The question addressed was which of 13 crystals that contain tin attains a maximum zone-centre phonon frequency without LO shift of 608.25 cm⁻¹, within 20.00 cm⁻¹. The maximum zone-centre phonon frequency without LO shift was calculated successively for single candidates, using MACE-MPA-0 with MACE. For each candidate, the volume per atom was determined in earlier calculations. These values are listed in the following table.

```
candidate           volume per atom (Å³)
ScAuSn (P6_3/mmc)                   20.9
Ni6Sn2BiSb (Pmm2)                   16.3
Ti2SnN2O (I4mm)                     12.5
K2HgSnCl6 (P4/mmm)                  32.2
Cd4SiSnO8 (F-43m)                   13.3
ScTaSn2O6 (Amm2)                    14.5
HfNbSnO6 (Imm2)                     11.0
Ni3Sn2IN (R3m)                      17.4
ZrHfSiSnO8 (Pmmm)                   11.7
CoNi2Sn (F-43m)                     13.0
HfSnO3 (P4mm)                       14.7
CoAg2Sn (F-43m)                     16.9
Sn5SeS4 (Immm)                      25.7
```

The selection is guided by earlier results for crystals that contain tin, in which a larger volume per atom mostly went with a lower maximum zone-centre phonon frequency without LO shift. A first calculation for K2HgSnCl6 gave 207.57 cm⁻¹. A result below the target was obtained, so ScAuSn was selected, having a smaller volume per atom of 20.9 Å³. The calculation gave 197.45 cm⁻¹. The result for ScAuSn moved away from the target, contrary to the rule of thumb. The volume per atom is therefore not the only factor, and the search was continued. A result below the target was obtained, so HfNbSnO6 was selected, having a smaller volume per atom of 11.0 Å³. The calculation gave 610.63 cm⁻¹. This crystal meets the tolerance and is recorded as the result of the search, which required three runs.